We want to find the biaxial strain in the (001) plane at which Ga2InSbAs2 (Imm2) has a mean nearest-neighbour distance of 2.510 Å, give or take 0.001 Å. To do so, we run calculations with PBEsol in VASP. Only the following settings can be computed: -2, -1, 0, +1 and +2 %.

The search opens at 0 %, with a result of 2.517 Å. The value so far is too high. Since stretching a crystal usually moves its atoms apart, the next setting to try is -1 %, on the side this points to. It gives 2.510 Å. This is close enough to the target of 2.510 Å, so the search stops after two runs.